**Finding the biaxial strain in the (001) plane that gives Ca2MgP2H4O10 (P-1) a chosen density**

We want to find the biaxial strain in the (001) plane at which Ca2MgP2H4O10 (P-1) has a density of 2.947 g/cm³, give or take 0.008 g/cm³. To get there we run PBEsol calculations in VASP. The list of possible settings is short: -2, -1, 0, +1 and +2 %. Nothing outside that list can be run.

Starting at 0 %, we get 2.983 g/cm³. The value so far is too high. We know that stretching a crystal usually lowers its density, so the next setting should be on the side this points to. That is +1 %, and it gives 2.942 g/cm³. We can stop here. The run at +1 % gives 2.942 g/cm³, close enough to 2.947 g/cm³, and the search took two runs.